# Looking through crystals that contain scandium for the density we are after

The search runs over 16 crystals that contain scandium. The target density is 5.511 g/cm³, within 0.200 g/cm³. One candidate at a time gets a PBEsol calculation in VASP 6.6.1. For each candidate, the mean atomic mass is already known. Here it is:

```
candidate    structure  mean atomic mass (u)
LiScNCl            R3m                    25
Y3ScSb4          Pm-3m                   100
ScVHg             I4mm                    99
Y3Sc6GaN10          Pm                    37
YSc4AlGaN7          Cm                    33
ScTaFe2        Heusler                    84
Sc3AlGa4O12         R3                    32
Sc2Hf3C4O          R3m                    69
YScAlN3             Cm                    34
ScAl3N4             Pm                    23
ScTaSbP          P-6m2                    95
LaSc2S4Br       P4/mmm                    55
ScMnNi2P2       Pmn2_1                    47
YScNb2O8            P2                    37
LuSc2AlO6        P-6m2                    39
Sc2Al3Pd3        P-4m2                    61
```

We can lean on earlier results for crystals that contain scandium. In those, the density is mostly higher where the mean atomic mass is higher. So we pick candidates with that in mind. First up is ScTaFe2, which gives 10.101 g/cm³. Too high. We move to LiScNCl, whose mean atomic mass is lower at 25 u. That gives 3.049 g/cm³. Draw a straight line through the last two results. It puts the target at a mean atomic mass of about 46 u. Of the crystals left, ScMnNi2P2 comes nearest, at 47 u. It gives 6.224 g/cm³. Use the last two results for a linear estimate. It gives a mean atomic mass near 42 u. The best match left is LuSc2AlO6, at 39 u, which gives 5.412 g/cm³. That is close enough to the target. This crystal is the one, and it took four runs to find.